At what biaxial strain in the (100) plane does the volume per atom of Al4AsP3 (Pm) reach 20.76 Å³, within 0.04 Å³? We answer this with calculations using PET-OMAD-S+D3(BJ) in UPET 0.3.1. Only the following settings are available for runs: -1.5, -0.75, 0, +0.75 and +1.5 %.

A first calculation at 0 % yields 20.49 Å³. Here stretching a crystal usually gives it more volume. With the value so far too low, that places the next run at +0.75 %, and the result there is 20.68 Å³. The change was in the right direction but too small. Going further, to +1.5 %, we find 20.87 Å³. No setting meets the target of 20.76 Å³. Its value lies between the results for the neighbouring settings +0.75 % and +1.5 %, but both miss the tolerance. The nearer one is +0.75 %, which gives 20.68 Å³. Interpolating linearly between them, the target would be reached at about +1.07 %.